**Screening of crystals of space group Immm for maximum zone-centre phonon frequency without LO shift**

Which of 13 crystals of space group Immm has a maximum zone-centre phonon frequency without LO shift of 233 cm⁻¹, within 20 cm⁻¹? To answer this, the maximum zone-centre phonon frequency without LO shift is calculated for one candidate at a time with PBEsol in the unnamed code. Known from earlier calculations, the bulk modulus of the candidates is as follows.

| candidate | bulk modulus (GPa) |
|---|---|
| Sr3Fe2O5 | 103.04 |
| Nb2CuSi2 | 198.65 |
| Ru3WO8 | 274.32 |
| YSc4N5 | 200.99 |
| Nb2CoSi2 | 221.87 |
| SrZn2O3 | 130.51 |
| Li2NiO2 | 105.60 |
| MoB4 | 291.77 |
| Na3Ag2Cl5 | 35.78 |
| Y2Sc3N5 | 191.94 |
| TiIr2WO8 | 274.66 |
| ZrHf2MoPb2 | 108.89 |
| NaLi2F3 | 60.43 |

Previous results show a trend within crystals of space group Immm: a higher bulk modulus mostly goes with a higher maximum zone-centre phonon frequency without LO shift. The search uses this to choose.

1. Calculation begins with Sr3Fe2O5, which gives 582 cm⁻¹.
2. A lower bulk modulus is needed after this high result, and Na3Ag2Cl5, at 35.78 GPa, is calculated next, giving 215 cm⁻¹.

The result matches the target of 233 cm⁻¹ within the tolerance, so this is the crystal that was looked for.